Among 11 crystals of the Cu3Au type that contain iridium, one is sought whose maximum zone-centre phonon frequency without LO shift equals 167 cm⁻¹ to within 4 cm⁻¹. Candidates are calculated in turn with r2SCAN, using VASP. The volume per atom of each candidate, known from earlier calculations, is listed in the table below.

| candidate | volume per atom (Å³) |
|---|---|
| CrIr3 | 13.864 |
| PaIr3 | 16.836 |
| ScIr3 | 15.137 |
| ZrIr3 | 15.527 |
| HfIr3 | 15.316 |
| InIr3 | 15.537 |
| Ir3Pb | 16.282 |
| Ir3Si | 13.808 |
| AlIr3 | 14.128 |
| TaIr3 | 14.886 |
| GaIr3 | 14.304 |

Among crystals of the Cu3Au type that contain iridium, a larger volume per atom has generally gone together with a lower maximum zone-centre phonon frequency without LO shift in earlier results, and the search makes use of this.

CrIr3 is calculated first and gives 193 cm⁻¹. Being too high, this result points to a crystal with a larger volume per atom. The choice falls on TaIr3 (14.886 Å³), which yields 179 cm⁻¹. According to a linear estimate, a volume per atom of approximately 15.762 Å³ should meet the target. The nearest of the remaining crystals is InIr3, whose volume per atom is 15.537 Å³, and the calculation gives 202 cm⁻¹. This runs counter to the guiding tendency: InIr3 is further from the target than before. The volume per atom accounts for the result only in part, and the search continues. As the result exceeds the target, the next candidate should have a larger volume per atom. PaIr3, with 16.836 Å³, gives 168 cm⁻¹. Its value lies within the tolerance, and this crystal is accordingly the one that was sought. The search required four runs.